At which pressure does Zn3Ge2 (P4/mbm) have a lattice parameter a of 6.51 Å, to within 0.01 Å? Calculations with PBE in GPAW are used to answer this. The available settings are 0, 4, 8, 12 and 16 GPa, and runs at settings in between are not possible.

A first run at 0 GPa comes out at 6.75 Å. At present the value is too high. Physics tells us that pressure usually shortens the lattice parameters, so 8 GPa comes next. Its result is 6.60 Å. The linear estimate through the last two points is about 12.8 GPa. At 12 GPa, the nearest setting available, the result is 6.52 Å. The search is complete after three runs, since the value meets the tolerance.